Question: what pressure gives Al3Pt2 (P-3m1) a volume per atom of 14.7 Å³, within 0.1 Å³? The runs below use MACE-MPA-0 as implemented in MACE. The settings I can compute are limited to 0, 5, 10 and 20 GPa.

I start at 0 GPa and obtain 16.2 Å³.

My current result is too high, and pressure lowers the volume per atom. I therefore chose 5 GPa and obtained 15.7 Å³.

Since the last step helped but did not suffice, I go further, to 20 GPa, and obtain 14.7 Å³.

That is within the tolerance, so the search ends here.